Our question concerns Ti2AlC (P6_3/mmc): what pressure brings its maximum zone-centre phonon frequency without LO shift to 673.4 cm⁻¹, give or take 3.0 cm⁻¹? To find out, we run PET-OMat-S calculations in UPET 0.3.1. Keep in mind that runs are available only at 0, 3, 6, 9 and 12 GPa, so the answer has to be one of these values.

At 12 GPa, where we start, the calculation gives 699.6 cm⁻¹. Since the first run already sat at an end of the range and came out too high, the search can only move the other way. 6 GPa gives 675.3 cm⁻¹. This lies within the tolerance of the target, so the search ends here.